Crystals of space group I4_1/amd: selection by minimum direct gap

The aim is to find, among 14 crystals of space group I4_1/amd, one with a minimum direct gap of 2.4 eV to within 0.2 eV. Candidates are calculated one after another using PBEsol in FLEUR. The crystal structures were relaxed beforehand with r2SCAN. For all candidates, the mean atomic mass is known already, as listed here.

| candidate | mean atomic mass (u) |
|---|---|
| LuInN2 | 79.5 |
| AuCl | 116.2 |
| ScInN2 | 46.9 |
| HfZnN2 | 68.0 |
| TiO2 | 26.6 |
| SnO2 | 50.2 |
| LiInS2 | 46.5 |
| LiInO2 | 38.4 |
| LiScO2 | 21.0 |
| LiGaO2 | 27.2 |
| LiAlO2 | 16.5 |
| ZrO2 | 41.1 |
| MgHfN2 | 57.7 |
| HfSiO4 | 45.1 |

Guided by earlier results for crystals of space group I4_1/amd, in which a higher mean atomic mass mostly came with a smaller minimum direct gap, the search picks its candidates accordingly. The search starts with LiAlO2, whose minimum direct gap is found to be 6.4 eV. This is too high, so a crystal with a higher mean atomic mass comes next: HfZnN2, whose mean atomic mass is 68.0 u. It gives 1.7 eV. A linear estimate puts the target at a mean atomic mass of about 60.3 u. Of the remaining crystals, MgHfN2 is nearest, at 57.7 u, and it yields 0.6 eV. The result for MgHfN2 moved away from the target, against the rule of thumb, so the mean atomic mass is not all that determines the outcome. The search continues. A lower mean atomic mass is needed after this low result, and TiO2, at 26.6 u, is calculated next, giving 2.4 eV. This crystal is therefore the one sought, and the search ends.